Setting pressure to reach a chosen band gap in Lu2Ge2O5 (P-3m1)

The aim is to find the pressure at which Lu2Ge2O5 (P-3m1) attains a band gap of 2.101 eV (tolerance 0.010 eV). Calculations with PBE0@PBE in GPAW are used to answer this. All calculations start from geometries previously relaxed with PBE. Results can be obtained at 0, 2, 4 and 8 GPa. Intermediate or additional settings are not available.

The run at 0 GPa returns 2.243 eV.

An extreme setting was used for the first run, and the resulting value exceeded the target. The remaining settings all lie on one side of it. Of these, 2 GPa came next and gave 2.165 eV.

From the last two runs, a linear estimate puts the target at approximately 3.6 GPa. The nearest setting that can be used is 4 GPa, which gives 2.099 eV.

With this result inside the tolerance, the search stops.

For reference, every run from the preceding account is given below in the sequence in which it was made.

```
pressure (GPa)  band gap (eV)
0                       2.243
2                       2.165
4                       2.099
```